## The elastic constant C11 of crystals of four elements and the choice of a candidate

One at a time, candidates from 9 crystals of four elements are calculated with SOGGA in VASP 6.6.1 until one shows an elastic constant C11 of 77.66 GPa, within 10.00 GPa. The volume per atom of every candidate is known from previous calculations and is collected in the following table.

```
candidate,volume per atom (Å³)
Al4SeC2S (I-4),15.70
Zn2BeSeS2 (I-4m2),18.25
Zr2SiGeO8 (I-4m2),11.29
Mg2AlCuSe4 (I-42m),23.45
Mg2GaAgSe4 (I-42m),24.97
In4SeC2S (I-4),20.87
Hf2SiGeO8 (I-4m2),11.05
YSc2InN4 (P4/mmm),12.34
MgZn2SeS2 (I-4m2),21.17
```

Earlier results for crystals of four elements show that those with a larger volume per atom mostly have a lower elastic constant C11. This relation guides the choice among the candidates. The search starts with MgZn2SeS2, which gives 111.85 GPa. Too high a result calls for a larger volume per atom. The choice falls on Mg2AlCuSe4, whose volume per atom is 23.45 Å³, and it gives 73.40 GPa. The value matches 77.66 GPa within the tolerance, so this is the crystal sought.